The question is at which biaxial strain in the (10-10) plane the volume per atom of ZnS (P6_3mc) reaches 20.48 Å³, within 0.04 Å³. Calculations with SevenNet-0 in SevenNet 0.13.0 answer it. We can run calculations at the following settings only: 0, +1, +2 and +3 %.

We begin with a run at +2 %. This gives 20.72 Å³. The current value is too high. From physics, stretching a crystal usually gives it more volume. The search therefore moves to 0 %. This run gives 20.25 Å³. A linear estimate from the last two runs puts the target near +1.0 %. The closest setting that can be used is +1 %. The run there gives 20.48 Å³. This is within the tolerance of the target. The search stops here.